Adjusting strain along [100] under uniaxial stress to obtain a given density for Sc2AlIn3N6 (Pm)

Aim: the strain along [100] under uniaxial stress that brings the density of Sc2AlIn3N6 (Pm) to 6.32 g/cm³, within 0.01 g/cm³. Method: SevenNet-l3i5 in SevenNet. I can run the calculations only at the following settings: -2, -1, 0, +1 and +2 %.

I start at 0 %. The result is 6.35 g/cm³.

The last run left the value too high. Given that stretching a crystal usually lowers its density, the next setting should be +1 %. With it I get 6.32 g/cm³.

This is close enough to 6.32 g/cm³, so no further run is needed.